In this example we had 13 films that contain oxygen and wanted to find one with a band gap of 1.994 eV, within 0.100 eV. We calculated the band gap with PBE in CP2K 2026.2, one candidate at a time. Before starting, we collected the mean nearest-neighbour distance of every candidate from earlier calculations, as shown in the following table.

```
candidate       crystal structure                     film  mean nearest-neighbour distance (Å)
HfTiO4(100)                    C2                    4.9 Å                                 1.86
SiGeN2O(100)                    –   10 Å, N at the surface                                 1.69
ScTaO4(100)                  Cmmm                   13.4 Å                                 1.92
HfO2(100)                P4_2/nmc                    5.3 Å                                 2.05
HfWO4(010)                   Cmmm                    3.5 Å                                 1.99
Rh2O3(0001)                  R-3c                    9.4 Å                                 2.00
NaCo2AgO4(010)               C2/m                    4.3 Å                                 1.95
TaBiO4(110)              I4_1/amd                    7.9 Å                                 1.94
HfSiO(100)                 P4/nmm                    8.2 Å                                 2.23
ZnO(110)              zinc blende                    8.2 Å                                 1.95
SiGeO4(010)                  Cmmm                    6.1 Å                                 1.80
Al3GaO6(100)                    –  12 Å, Ga at the surface                                 1.81
MgGeO3(10-11)                 R-3                    8.2 Å                                 1.88
```

Our choice was guided by earlier results for films that contain oxygen. In those, a larger mean nearest-neighbour distance had mostly come with a smaller band gap.

We started with Al3GaO6(100). Its band gap was 3.582 eV. The result was above the target. We therefore picked NaCo2AgO4(010), with a larger mean nearest-neighbour distance of 1.95 Å, and got 0.000 eV. The last two results defined a straight line, which met the target at a mean nearest-neighbour distance of about 1.87 Å. We chose MgGeO3(10-11) (1.88 Å) as the closest match and obtained 1.965 eV. This was the crystal we had been looking for, so the search stopped here.